Target: a density of 5.918 g/cm³ for MnAl2Co (P4/mmm), within 0.010 g/cm³. Parameter: biaxial strain in the (110) plane. Method: PBEsol in VASP. Only the settings -2.4, -1.2, 0, +1.2 and +2.4 % can be run.

At -2.4 %, the calculated value is 6.067 g/cm³.

Given that the present value is too high and that stretching a crystal usually lowers its density, the appropriate next setting is 0 %. It gives 5.918 g/cm³.

This meets the target of 5.918 g/cm³ within the tolerance, and the search stops here.